Finding the biaxial strain in the (001) plane that sets the density of SiC3 (P-4m2)

We look for the biaxial strain in the (001) plane that brings the density of SiC3 (P-4m2) to 3.29 g/cm³. A deviation of 0.01 g/cm³ is allowed. The method is LDA, in SIESTA. The available settings are 0, +1.5, +3 and +4.5 %, and no others.

At 0 %, the first run gives 3.37 g/cm³. The result is too high. Recall that stretching a crystal usually lowers its density. We therefore try +3 % and get 3.22 g/cm³. A straight line through the last two runs reaches the target at about +1.6 %. The nearest available setting is +1.5 %. It gives 3.29 g/cm³. The value lies within the tolerance, so we stop.